At which pressure does the lattice parameter a of Ga3AlAs4 (Amm2) come to 4.03 Å, within 0.01 Å? This was determined from PET-OMat-S calculations in UPET. Only the settings 0, 2, 4, 6 and 8 GPa are accessible in the present set of runs.

At 0 GPa, the initial calculation yields 4.07 Å. At this stage the result was too high. It is known that pressure usually shortens the lattice parameters, so 2 GPa was chosen next, giving 4.03 Å. This lies within the tolerance, and the search for 4.03 Å ended after two runs.